To find the strain along [11-20] under uniaxial stress at which Sb (R-3m) has a uniaxial stress of -0.25 GPa (within 0.06 GPa), I ran a series of PBEsol calculations with VASP. The choice is restricted to -1, -0.5, +0.5 and +1 %, since those are the only settings at which runs can be made.

At -1 %, the first result is -0.58 GPa. Because more stretching needs more tensile stress, a result that is too low points toward +0.5 %. Running that setting gives 0.29 GPa. From a straight line through the last two runs, the target should be met at around -0.43 %. The closest setting is -0.5 %, and it gives -0.29 GPa. That meets the target within the tolerance, so we can stop here.